**Finding a crystal with a given effective hole mass among crystals of two elements**

Here we search for an effective hole mass of 0.94 mₑ, within 0.07 mₑ, among 11 crystals of two elements. Candidates are calculated one at a time with PBE in GPAW 26.7.0. The atomic positions and cell shapes were relaxed with r2SCAN first.

The following table shows the band gap for all candidates, known from earlier calculations.

```json
[
  {"candidate": "AlP (zinc blende)", "band gap (eV)": 1.6},
  {"candidate": "Si11Sn (C2)", "band gap (eV)": 0.5},
  {"candidate": "BiCl3 (P6_3/m)", "band gap (eV)": 3.0},
  {"candidate": "InCl (rock salt)", "band gap (eV)": 1.5},
  {"candidate": "Be2C (antifluorite)", "band gap (eV)": 1.2},
  {"candidate": "TlBr (Cmcm)", "band gap (eV)": 2.1},
  {"candidate": "Si3Ge (P3m1)", "band gap (eV)": 0.5},
  {"candidate": "As2Se3 (Pnma)", "band gap (eV)": 0.6},
  {"candidate": "GeTe (R3m)", "band gap (eV)": 0.5},
  {"candidate": "P2O5 (Fdd2)", "band gap (eV)": 5.7},
  {"candidate": "BeSe (P4_2/mnm)", "band gap (eV)": 4.1}
]
```

Earlier results for crystals of two elements show that those with a larger band gap mostly have a larger effective hole mass. We use this to guide the choice. The first candidate is Si11Sn, and its effective hole mass comes out as 0.21 mₑ. Since we are below the target, we move to a larger band gap and try AlP, with a band gap of 1.6 eV. This gives 0.35 mₑ. Too low. Next is TlBr, whose band gap is larger, at 2.1 eV. Its result is 0.45 mₑ. Drawing a straight line through the last two points, we expect the target at a band gap of about 4.5 eV. We pick BeSe, whose band gap of 4.1 eV is nearest, and get 0.51 mₑ. The value is too low, so we choose P2O5, which has a larger band gap of 5.7 eV. The calculation gives 4.38 mₑ. The search ends here without a hit. The rule that guided it, combined with what we computed, points to a band gap somewhere from 4.1 eV to 5.7 eV. There is no untried candidate in that interval, so we stop. For the record, the closest result was the one for BeSe, at 0.51 mₑ.